**Finding the biaxial strain in the (0001) plane that gives Cu5Au3Sb8 (P-3m1) a set strain normal to the plane**

Find, with r2SCAN in VASP, the biaxial strain in the (0001) plane that gives Cu5Au3Sb8 (P-3m1) a strain normal to the plane of 2.2 % within 0.2 %. The calculations can be run at -2, -1, +1 and +2 % and at no other setting.

First, at -1 %, the result is 1.0 %.

Because a crystal that is stretched in a plane usually gets thinner across it, a value that is too low calls for -2 %. Result: 2.1 %.

The target of 2.2 % is met within the tolerance, and the search stops here.